# Strain along [100] under uniaxial stress needed to reach a target transverse strain in In6SbP5 (Cm)

We look for the strain along [100] under uniaxial stress at which the transverse strain of In6SbP5 (Cm) equals −0.360 %, allowing a tolerance of 0.040 %. The answer comes from calculations with PET-OMAD-S in UPET. For this question, results exist at -1, -0.5, +0.5 and +1 % only.

At −1 %, the starting point, the result is 0.366 %. Because a crystal that is stretched in one direction usually shrinks across it, a result that is too high tells us which side to search on. The next run uses −0.5 % and gives 0.182 %. A linear estimate from the last two results puts the target near +0.97 %. We run the closest available setting, +1 %, and obtain −0.357 %. Since this lies within the tolerance, the search is finished.